**Finding the biaxial strain in the (001) plane that gives In2SiGeO7 (Cm) a chosen band gap**

At what biaxial strain in the (001) plane does the band gap of In2SiGeO7 (Cm) come to 2.442 eV, within 0.020 eV? To answer this, we carried out PBE+D3 calculations with SIESTA 5.4.2. The geometries entering these calculations come from a prior relaxation with PBEsol. The setting can take only the values 0, +1.2, +2.4 and +3.6 %, and no other values were available for the calculations.

We started at +2.4 %, which gives 2.186 eV. This lies below the target. To learn in which direction the value changes, a second run was made at 0 %, giving 2.444 eV.

This is within the tolerance of the target, and the search ends here. Interpolation between the runs suggests that the value equals 2.442 eV at about +0.02 %.